Among 11 crystals that contain oxygen, one is sought whose band gap equals 2.30 eV, to within 0.20 eV. Candidates are calculated one after another with G0W0@r2SCAN, using VASP. Structural relaxation preceded these calculations and was performed with HSE06.

The table below gives the mean atomic mass, known in advance, for every candidate.

```
candidate	mean atomic mass (u)
Sr3CdO4 (Pm-3m)	54.9
La2ScAlO6 (C2/m)	44.6
Na2InH4ClO4 (P4/nmm)	22.0
KNbO3 (P4mm)	36.0
Cd4SiGeO8 (P2/m)	48.5
ZrTiO4 (I-4m2)	33.8
Li8TiSnO8 (Amm2)	19.4
GeO2 (I-42d)	34.9
ScInO3 (Pmn2_1)	41.6
Zr2SiGeO8 (I-4m2)	34.3
BaSr3O4 (Pm-3m)	58.0
```

In crystals that contain oxygen, a higher mean atomic mass has usually been associated with a smaller band gap. This observation, limited to crystals that contain oxygen, guides the order in which candidates are examined.

Starting with ScInO3, the calculated band gap amounts to 3.80 eV.

Since the value exceeds the target, the search turns to a crystal with a higher mean atomic mass, namely Cd4SiGeO8 (48.5 u). The result is 2.21 eV.

Accordingly, this is the crystal sought, and no further candidates need to be examined.